Question: at which share of Cs replaced by Rb does the volume per atom of CsSnBr3 (cubic perovskite) come to 40.72 Å³, within 0.03 Å³? I answer it with PBE calculations in Quantum ESPRESSO. Runs are possible at 0, 33.3, 66.7 and 100 % only.

I begin with 66.7 % and get 40.64 Å³.

The value is too low, and one run gives no direction. Second run at 0 %: 40.92 Å³.

A straight line through the last two runs reaches the target at about 48 %. The nearest setting available is 33.3 %, which gives 40.73 Å³.

This is close enough to 40.72 Å³. The search ends after three runs.